We set out to find which thickness of a film with (11-20) faces gives CdZnS2 (P3m1) an electron affinity of 3.620 eV, within 0.020 eV, by calculating with PBEsol in VASP 6.6.1. The calculations can only be run at a fixed set of settings, however: 3.9, 5.9, 7.9 and 9.8 Å.

The first run, at 9.8 Å, gives 4.068 eV. The search began at an extreme setting, and the result came out too high. That leaves settings on one side only. Trying 5.9 Å next gives 3.860 eV. That moved in the right direction but fell short, so we go further, to 3.9 Å, and get 3.610 eV. That is within the tolerance, so the search stops here.